Selecting among tin-doped crystals by substitution energy

Among 11 tin-doped crystals, we look for one with a substitution energy of 0.22 eV, to within 0.05 eV. Candidates are calculated one after another with PET-OMAD-S in UPET 0.3.1.

Table: distance to the site's neighbours for each candidate, taken from earlier calculations.

| candidate | crystal structure | defect | mean distance to neighbours (Å) |
|---|---|---|---|
| AlGa2P3 | P3m1 | Sn-doped, cell of 24 atoms | 2.501 |
| PdPb2 | I4/mcm | Sn-doped, cell of 24 atoms | 3.368 |
| Al2GaInN4 | R3m | Sn-doped, cell of 32 atoms | 2.054 |
| Ga2Mo2C | P6_3/mmc | Sn-doped, cell of 40 atoms | 2.913 |
| Ti2NbAl9 | C2/m | Sn-doped, cell of 36 atoms | 2.875 |
| Sc9Al3O2 | P-3m1 | Sn-doped, cell of 28 atoms | 3.102 |
| Mg16ScAl12 | I-43m | Sn-doped, cell of 29 atoms | 3.265 |
| LiGa2Ir | Heusler | Sn-doped, cell of 32 atoms | 2.683 |
| ZrAs | P6_3/mmc | Sn-doped, cell of 32 atoms | 2.891 |
| Ga3Sb2As | P3m1 | Sn-doped, +3% biaxial strain in the (0001) plane, cell of 24 atoms | 2.604 |
| AlSb | zinc blende | Sn-doped, cell of 32 atoms | 2.629 |

Earlier results for tin-doped crystals show that those with a larger distance to the site's neighbours mostly have a lower substitution energy. This guides the choice of the next candidate.

Starting with Sn-doped Ti2NbAl9, the substitution energy comes out as 0.29 eV. Above the target: the next choice is Sn-doped Ga2Mo2C, with a larger distance to the site's neighbours of 2.913 Å, giving 0.23 eV. Its value matches the target of 0.22 eV within the tolerance, so this is the crystal we were looking for.